The question is at which strain along [110] under uniaxial stress the uniaxial stress of NaCl (rock salt) reaches 0.51 GPa, within 0.06 GPa. Calculations with PBEsol in VASP answer it. The available settings are limited to -1.6, -0.8, +0.8 and +1.6 %.

At +0.8 %, the first run gives 0.28 GPa.

The current value is too low. From physics, more stretching needs more tensile stress. The search therefore moves to +1.6 %. This run gives 0.55 GPa.

This value is close enough to 0.51 GPa. The search ends after two runs.